This entry determines the biaxial strain in the (0001) plane at which Sn3TeSe5 (R3) attains a density of 5.728 g/cm³, within a tolerance of 0.005 g/cm³. The calculations use rVV10 and were run in the unnamed plane-wave code. Calculations can be performed only at the following settings: -1.5, -0.75, 0, +0.75 and +1.5 %.

The first run, at 0 %, gives 5.761 g/cm³. The next run uses +1.5 % and gives 5.728 g/cm³. This setting was chosen because the value so far was too high, and stretching a crystal usually lowers its density. It agrees with the target of 5.728 g/cm³ within the tolerance, which concludes the search.